## Control of the mean nearest-neighbour distance of VFeSb (half-Heusler) by way of the pressure

This search looks for the pressure at which the mean nearest-neighbour distance of VFeSb (half-Heusler) equals 2.477 Å, with a tolerance of 0.002 Å. The calculations are done with PET-MAD-S 1.6 in UPET. Calculations are available only at 0, 2, 4, 6 and 8 GPa.

The first run, at 2 GPa, gives 2.481 Å. The current result is too high, and pressure usually brings the atoms closer together. This points to 6 GPa as the next setting. The run there gives 2.463 Å. The target is bracketed by the runs at 2 GPa and 6 GPa. The run at 4 GPa, which lies between them, gives 2.471 Å. The results for 2 GPa and 4 GPa, two neighbouring settings, enclose the target of 2.477 Å, yet neither is within the tolerance. No setting is found. The best available is 2 GPa, with 2.481 Å. Linear interpolation between the two suggests about 2.8 GPa.

The runs described above are listed below in the order in which they were made.

| pressure (GPa) | mean nearest-neighbour distance (Å) |
|---|---|
| 2 | 2.481 |
| 6 | 2.463 |
| 4 | 2.471 |